Task: determine the pressure for which the band gap of Al3Ga2P5 (I-4m2) equals 1.787 eV to within 0.006 eV, using SCAN calculations in VASP 6.6.1. We may carry out runs at 0, 1.5, 3, 4.5 and 6 GPa and at no intermediate or additional settings.

We start at 1.5 GPa and obtain 1.816 eV.
This is too high, and one run does not show which way to go, so a second run is made at 3 GPa. It gives 1.786 eV.
This falls within the tolerance, which ends the search.